Target for this search: an ionisation energy of 5.449 eV for GaAlAs2 (Pmn2_1), within 0.006 eV, set by choosing the thickness of a film with (100) faces. The runs are done with LDA in GPAW 26.7.0. Before these calculations, all structures were relaxed with r2SCAN. For now, the runs are limited to the settings 6.1, 8.1, 10.1 and 12.2 Å.

A first run at 12.2 Å comes out at 5.328 eV. Too low at the extreme setting means the remaining settings are all on one side. The next run uses 8.1 Å and returns 5.383 eV. The last change moved toward the target without reaching it, and 6.1 Å, further on, gives 5.449 eV. With this result inside the tolerance, no further runs are needed.